## Which value of the strain along [010] under uniaxial stress brings HfSiGe2O8 (Cmmm) to the wanted effective hole mass

My goal was an effective hole mass of 1.908 mₑ for HfSiGe2O8 (Cmmm), within 0.020 mₑ, by adjusting the strain along [010] under uniaxial stress. I did the calculations in CP2K 2026.2 at the PBEsol level. Any run I do has to be at one of 0, +1.2, +2.4 and +3.6 %, as no other settings are possible.

I began with 0 %, which gave 1.741 mₑ. The value from my first run was too low, and that run had used the last setting available in that direction. That left one side only, so I tried +1.2 % and got 1.798 mₑ. Following a straight line through the last two results, I expected the target near +3.5 %. So I tried +3.6 %, the nearest setting, and got 1.950 mₑ. A straight line through the last two runs reaches the target at about +2.9 %. The nearest setting I could use was +2.4 %, and it gave 1.867 mₑ. I ended without a setting that works. +2.4 % and +3.6 % are adjacent settings whose results bracket 1.908 mₑ, yet both miss the tolerance. +2.4 % comes closest at 1.867 mₑ, and interpolating linearly puts the target near +3.0 %.